## Finding the biaxial strain in the (001) plane at which Ba2SrTi3O9 (P4mm) attains a chosen minimum direct gap

This section concerns the biaxial strain in the (001) plane needed for the minimum direct gap of Ba2SrTi3O9 (P4mm) to reach 2.51 eV, within a tolerance of 0.02 eV. I ran PBE calculations in GPAW at successive settings. Calculations can be carried out only at the following settings: -2.4, -1.6, -0.8 and 0 %.

My first run used 0 % and gave a value of 2.38 eV. My first run, at an end of the range of settings, fell short of the target. With every remaining setting on one side of it, I continued with -1.6 % and obtained 2.56 eV.

From a linear estimate through the last two points, the target should lie at roughly -1.16 %. I chose -0.8 % as the nearest available setting, which gave 2.47 eV. No available setting reached the target. The neighbouring settings -1.6 % and -0.8 % gave results on either side of 2.51 eV, but neither fell within the tolerance. The closer of the two was -0.8 %, with 2.47 eV, and a linear interpolation between them places the target at about -1.16 %.

Below, each of the runs described above appears in the order in which I performed it.

| strain (%) | minimum direct gap (eV) |
|---|---|
| 0 | 2.38 |
| -1.6 | 2.56 |
| -0.8 | 2.47 |